At which pressure does Al2Ga6Te3Se3S2 (Pm) reach a lattice parameter a of 6.530 Å, within 0.010 Å? I worked this out with PBE+D3(BJ) calculations in GPAW. Runs are possible at 0, 1.5, 3, 4.5 and 6 GPa and at no setting in between.

First I tried 0 GPa and got 6.647 Å. With the current value too high, and given that pressure usually shortens the lattice parameters, the sensible next step was 1.5 GPa. It produced 6.582 Å.

A linear estimate from the last two runs gives about 2.7 GPa. Running at 3 GPa, the nearest setting available, gave 6.525 Å. That was close enough, so the search ended after three runs.